# Finding the strain along [100] under uniaxial stress at which TaNbO5 (Pmc2_1) reaches a chosen mean nearest-neighbour distance

Using VASP 6.6.1 and PBEsol, we look for the strain along [100] under uniaxial stress at which the calculated mean nearest-neighbour distance of TaNbO5 (Pmc2_1) equals 1.908 Å, allowing a deviation of 0.002 Å. Keep in mind that runs are available only at -4.5, -3, -1.5 and 0 %, so the answer has to be one of these values.

The first calculation, at 0 %, yields 1.943 Å.

Since the value is too high and stretching a crystal usually moves its atoms apart, there is no need to test settings on the other side. The next run, at -1.5 %, produces 1.931 Å.

A linear estimate from the last two runs puts the target at roughly -4.4 %. The nearest setting available is -4.5 %, which gives 1.908 Å.

Since the value now falls within the tolerance, no further runs are needed, and the search finishes after three runs.